The question is at which biaxial strain in the (001) plane the volume per atom of TiO2 (I4_1/amd) reaches 11.55 Å³, within 0.02 Å³. Calculations with PET-MAD-S 1.6 in UPET are used to answer it. No settings other than 0, +1, +2 and +3 % can be run.

Starting at +2 %, the calculation returns 11.49 Å³.

Because stretching a crystal usually gives it more volume, the search can respond to a value that is too low in a definite way. It continues with +3 %. That run gives 11.59 Å³. The neighbouring settings +2 % and +3 % bracket the target of 11.55 Å³. Neither result lies within the tolerance. The closer of the two is +3 %, with 11.59 Å³. A straight line between the two results reaches the target at about +2.6 %.